**Target volume per atom for ZrHfTi2Se8 (C222): a search over the biaxial strain in the (010) plane**

The aim here is to find the biaxial strain in the (010) plane that gives ZrHfTi2Se8 (C222) a volume per atom of 24.962 Å³ within 0.020 Å³. All calculations were done with r2SCAN in VASP. Only -2.25, -1.5, -0.75 and 0 % can be used as settings.

The first run, at −2.25 %, gives 24.552 Å³. I found the value to be too low. As stretching a crystal usually gives it more volume, the next setting to try was −0.75 %, and it gave 24.765 Å³. A linear estimate from the last two points gives about +0.64 %, so I chose the nearest available setting, 0 %. This yields 24.962 Å³. The value is within the tolerance, so the search was complete after three runs.

The table below lists all runs described above, in the order in which I carried them out.

```
strain (%)  volume per atom (Å³)
−2.25                     24.552
−0.75                     24.765
0                         24.962
```